This record follows a search for the biaxial strain in the (001) plane that brings the band gap of NbPO5 (P4/nmm) to 3.337 eV, within 0.010 eV. All runs used PBE in VASP. Keep in mind that runs exist for -3, -2, -1 and 0 % only.

At -2 %, the first run gives 3.416 eV. The result is above the target. A single run does not tell us the direction, so a second one follows at 0 %, giving 3.257 eV.

The last two runs, joined by a straight line, point to about -1.0 %. The nearest available setting is -1 %. It gives 3.341 eV. With this result the target of 3.337 eV is met, and the search ends.